A crystal is sought among 11 crystals of the Cu3Au type that contain platinum whose transverse speed of sound lies within 0.04 km/s of 2.07 km/s. The candidates are calculated in turn with SevenNet-l3i5, run in SevenNet.

The table below gives the volume per atom of every candidate, taken from earlier calculations.

| candidate | volume per atom (Å³) |
|---|---|
| AgPt3 | 16.097 |
| PdPt3 | 15.629 |
| FePt3 | 14.797 |
| Ni3Pt | 12.151 |
| Cu3Pt | 12.909 |
| Co3Pt | 12.189 |
| Pt3Pb | 17.671 |
| GaPt3 | 15.357 |
| ZrPt3 | 16.669 |
| Mn3Pt | 12.377 |
| PtW3 | 15.973 |

For crystals of the Cu3Au type that contain platinum, earlier results suggest that a larger volume per atom usually comes with a lower transverse speed of sound, so the choice follows that trend.

First, Mn3Pt is calculated, with a transverse speed of sound of 2.62 km/s.

A candidate with a larger volume per atom should bring the value down. The next one is FePt3, whose volume per atom is 14.797 Å³, and it gives 2.39 km/s.

This is too high, so a crystal with a larger volume per atom is taken next: AgPt3, with 16.097 Å³. It gives 1.67 km/s.

The last two points, taken on a straight line, give about 15.375 Å³ as the volume per atom for the target. The nearest remaining crystal is GaPt3, at 15.357 Å³, and it yields 1.85 km/s.

Taken together, the results so far and the rule that guided the search place the wanted crystal at a volume per atom between 14.797 Å³ and 15.357 Å³. None of the untried candidates falls in that range, so the search ends without a match. The closest result was that of GaPt3, at 1.85 km/s.